Finding the biaxial strain in the (0001) plane that gives Al (hcp) a chosen Fermi velocity

Which biaxial strain in the (0001) plane gives Al (hcp) a Fermi velocity of 15.277 ×10⁵ m/s? A deviation of up to 0.007 ×10⁵ m/s is accepted. The Fermi velocity is calculated with r2SCAN in VASP. Only -1, -0.5, 0, +0.5 and +1 % are open to calculation.

The first setting tried is 0 %. It yields 15.224 ×10⁵ m/s. This is too low. With a single run the direction is unknown, so we test −1 % and get 15.191 ×10⁵ m/s. The direction was wrong. We turn to +0.5 %, on the other side, which gives 15.279 ×10⁵ m/s. This meets the target, 15.277 ×10⁵ m/s, within the tolerance. The search took three runs. Between the runs, interpolation gives about +0.482 % for exactly 15.277 ×10⁵ m/s.